The question is which pressure brings the lattice parameter a of Sr2MnGeO6 (P-3m1) to 5.4042 Å, within 0.0060 Å. It is answered by PBEsol calculations carried out with the unnamed code. Runs are available at 0, 1.5, 3, 4.5 and 6 GPa and at no intermediate or further settings.

The run at 0 GPa is the first and gives 5.4366 Å. The result so far is too high. Since pressure usually shortens the lattice parameters, the next run used 1.5 GPa, which gave 5.4052 Å. This is sufficiently close to the target of 5.4042 Å, so the search ends after two runs.